### Effective electron mass of crystals of space group Fd-3m: selection of a candidate

The question is which of 11 crystals of space group Fd-3m has an effective electron mass within 0.03 mₑ of 0.38 mₑ. PBEsol calculations in GPAW 26.7.0 are done for one candidate at a time. The table below lists the band gap of each candidate, taken from earlier calculations.

```
candidate,band gap (eV)
Sc2Ti2O7,2.24
Cd2Sb2O7,0.57
MgZnSe2,0.33
LiSbTe2,0.90
TiO2,3.31
Sc2Si2O7,3.83
SiO2,5.43
V2Cd2O7,1.42
Ca2Ta2O7,2.36
Si3N4,3.27
SnS2,1.06
```

Earlier results for crystals of space group Fd-3m show that those with a larger band gap mostly have a larger effective electron mass. This was used to guide the choice.

The first calculation is for Sc2Si2O7 and gives 1.72 mₑ. Since the value is too high, the next candidate should have a smaller band gap. MgZnSe2 (0.33 eV) is chosen and gives 0.22 mₑ. A straight line through the last two results puts the target at a band gap of about 0.70 eV. Of the crystals left, Cd2Sb2O7 comes nearest, at 0.57 eV, and gives 0.20 mₑ. Contrary to the rule of thumb, Cd2Sb2O7 gives a value further from the target, so band gap is not the only factor. Because the result is too low, SnS2 is calculated next, as its band gap of 1.06 eV is larger. It gives 0.40 mₑ. SnS2 gives 0.40 mₑ and meets the target after four runs.